The goal is a mean nearest-neighbour distance of 1.4911 Å for BeSO4 (I-4), within 0.0006 Å. The setting varied is the pressure. Calculations use PBEsol in VASP. Calculations are restricted to the settings 0, 4, 8, 12 and 16 GPa.

At 0 GPa, the first run gives 1.5007 Å. The current value is too high. It is known that pressure usually brings the atoms closer together. The search therefore moves to 8 GPa, which gives 1.4942 Å. A straight line through the last two runs reaches the target at about 11.8 GPa. The nearest available setting is 12 GPa. The run at 12 GPa gives 1.4913 Å. This meets the tolerance. The workflow ends the search.